**A transverse speed of sound target and a screen of crystals of three elements**

Which of these 13 crystals of three elements has a transverse speed of sound of 1.3 km/s, give or take 0.1 km/s? One candidate at a time, PET-OMat-S calculations in UPET 0.3.1 answer that.

From earlier calculations, the mean nearest-neighbour distance of each candidate is already known:

```
candidate  structure  mean nearest-neighbour distance (Å)
CoNi2Cu          R3m                                 2.47
Pd5PtSi3        Amm2                                 2.46
Al2Ni5Cu      I4/mmm                                 2.51
Ni2PdPt          R3m                                 2.53
Ni2AgTe4      spinel                                 2.63
Pt3IrSi4          Pm                                 2.42
CoPdSi2       P4/mmm                                 2.48
Nb5CN4          I4/m                                 2.18
WMoO6          Fm-3m                                 1.91
ThAl8Ni4      I4/mmm                                 2.61
Co4Cu5Pt3       Pmm2                                 2.53
CdHg4S5        I-4m2                                 2.59
NiAg2Sn         P3m1                                 2.69
```

The choice is guided by a trend seen in earlier results for crystals of three elements: a larger mean nearest-neighbour distance mostly goes with a lower transverse speed of sound.

First up is CoPdSi2, which gives 1.8 km/s.

That is too high, so a crystal with a larger mean nearest-neighbour distance comes next: CdHg4S5, whose mean nearest-neighbour distance is 2.59 Å. It gives 1.6 km/s.

Too high. Moving to a larger mean nearest-neighbour distance, the next candidate is Ni2AgTe4 at 2.63 Å, giving 1.6 km/s.

To bring the value down, NiAg2Sn is next, as its mean nearest-neighbour distance is larger (2.69 Å). The result is 1.3 km/s.

It falls within the tolerance, so the crystal has been found.